**The in-plane stress of Sc3Al2GaN6 (Amm2) as a function of biaxial strain in the (100) plane: locating a target value**

We look for the biaxial strain in the (100) plane that brings the in-plane stress of Sc3Al2GaN6 (Amm2) to 7.444 GPa, allowing a tolerance of 0.900 GPa. The calculations use PBEsol in Quantum ESPRESSO. Since calculations could be done at -2.4, -1.2, +1.2 and +2.4 % only, the question must be answered among these values.

We begin at −2.4 % and obtain −10.315 GPa. +1.2 % is the next choice: the value is too low, and more stretching needs more tensile stress. It yields 4.015 GPa.

Fitting a straight line to the last two runs puts the target at about +2.1 %. We take +2.4 %, as close as we can get, and find 7.462 GPa. The result is therefore acceptable and no further runs are needed.